Question: at which biaxial strain in the (010) plane does the volume per atom of W3MoSe2S6 (Imm2) reach 18.7 Å³, within 0.1 Å³? Calculations with PET-MAD-S 1.6+D3(BJ) in UPET are used to answer it. The settings at which a run can be performed are -2, -1, 0, +1 and +2 %, and no intermediate values are available.

The first run, at +1 %, gives 18.9 Å³.

The current value is too high. Since stretching a crystal usually gives it more volume, the next run moves to 0 %, which gives 18.6 Å³.

This is within the tolerance of the target, and the search stops after two runs.